There are 8 crystals that contain germanium to choose from, and the goal is a maximum atomic spin moment of 0.7 μB within 0.1 μB. Candidates are calculated in turn with WC in GPAW. The crystal structures were relaxed with PBEsol beforehand, and these calculations use those geometries.

Earlier calculations already provide the density of states near the Fermi level of all candidates:

\begin{tabular}{lr}
\hline
candidate & DOS within 0.2 eV of the Fermi level (states/eV per atom) \\
\hline
FeGe (P2\_13) & 0.861 \\
Fe2CoGe (F-43m) & 0.456 \\
Zn2CrGe2 (Imm2) & 0.380 \\
CrFeSiGe (P2\_1) & 0.880 \\
MnZn2Ge2 (Imm2) & 0.432 \\
LaVGe4 (F222) & 0.663 \\
VZn2Ge2 (Imm2) & 0.783 \\
Co2Ni2SiGe (P3m1) & 0.768 \\
\hline
\end{tabular}

Among crystals that contain germanium, a higher density of states near the Fermi level has mostly gone with a smaller maximum atomic spin moment in earlier results, so the next candidate is chosen accordingly.

First up is Zn2CrGe2. Its maximum atomic spin moment comes out at 2.0 μB. To bring the value down, the next candidate has a higher density of states near the Fermi level: Co2Ni2SiGe (0.768 states/eV per atom). The result is 0.0 μB. From the last two results, the linear estimate is a density of states near the Fermi level of about 0.632 states/eV per atom. Among those left, LaVGe4 is nearest with 0.663 states/eV per atom. It gives 0.8 μB. That is within the tolerance, so this crystal is the one being looked for.